**Finding the biaxial strain in the (001) plane that gives AlInP2 (P-4m2) a chosen band gap**

We look for the biaxial strain in the (001) plane that brings the band gap of AlInP2 (P-4m2) to 1.606 eV, within 0.007 eV, using PBE+D3 calculations in PySCF. Before these calculations, each structure was relaxed with PBEsol. Runs are possible only at the following settings: -1.5, -1, -0.5 and 0 %.

Starting at 0 %, the result is 1.695 eV. An extreme setting was tried first, and its value is too high. The search therefore moves to the remaining side, starting with -0.5 %, which yields 1.655 eV. By a straight line through the last two points, the target lies at about -1.11 %. -1 % is nearest and gives 1.610 eV. This lies within the tolerance of the target, so no further run is needed. Total: three runs.